Calculations with revPBE+D3(BJ) in Quantum ESPRESSO 7.5 are used to identify, among 11 crystals that contain oxygen, a crystal with a density of 9.88 g/cm³, within 0.30 g/cm³. Candidates are taken one at a time.

The following table gives the known mean atomic mass of every candidate.

| candidate | structure | mean atomic mass (u) |
|---|---|---|
| SiGeO4 | Cmmm | 27 |
| TlAuO2 | R-3m | 108 |
| SiO2 | rutile | 20 |
| CaO | rock salt | 28 |
| GeO2 | rutile | 35 |
| SiO2 | P3_121 | 20 |
| LaAlO3 | cubic perovskite | 43 |
| NaTlO2 | R-3m | 65 |
| InAgO2 | R-3m | 64 |
| Ca4SO3 | Pm-3m | 30 |
| Ca2SO | P4/mmm | 32 |

For crystals that contain oxygen, a higher mean atomic mass has in earlier results usually been accompanied by a higher density. The next candidate was selected accordingly.

1. For the first candidate, SiO2 (P3_121), the density comes out as 2.71 g/cm³.
2. The result lies below the target, so InAgO2, whose mean atomic mass is higher at 64 u, is calculated next. It yields 7.11 g/cm³.
3. To raise the result, a candidate with a higher mean atomic mass is selected: TlAuO2 (108 u), giving 12.34 g/cm³.
4. To lower the result, a candidate with a lower mean atomic mass is selected: NaTlO2 (65 u), giving 7.91 g/cm³.

The search ended without a result. On the evidence of the computed values and the rule that guided the selection, the sought crystal would have a mean atomic mass between 65 u and 108 u, but none of the remaining untried candidates falls within that range. The closest value obtained was that of NaTlO2, at 7.91 g/cm³.